For AlInAsP (Pmm2), the biaxial strain in the (001) plane was sought at which the volume per atom equals 23.662 Å³ to within 0.020 Å³, using Quantum ESPRESSO with PBEsol. Runs can be carried out at -1.5, -1, -0.5 and 0 % and at no other settings.

An initial calculation at 0 % resulted in 23.989 Å³. It is known that stretching a crystal usually gives it more volume. Because the current value is too high, -1 % was chosen next, and it yielded 23.767 Å³. From a straight line through the last two points, the target is expected at approximately -1.47 %, so the nearest available setting, -1.5 %, was used next, giving 23.652 Å³. The target of 23.662 Å³ is thereby met within the tolerance, and the search was stopped.